Which pressure gives GeTeO4 (Cmmm) the wanted band gap

Target: a band gap of 0.350 eV for GeTeO4 (Cmmm), within 0.010 eV. The pressure is varied. Runs use PBEsol in GPAW. Runs are available only at 0, 5, 10, 15 and 20 GPa.

The first run is at 15 GPa. It gives 0.227 eV. That is too low. One run does not show which way to go. A second run is made at 10 GPa. It gives 0.287 eV.

The last two runs, joined by a straight line, point to about 4.7 GPa. The closest available setting is 5 GPa, which gives 0.351 eV. This meets the target of 0.350 eV. No further runs.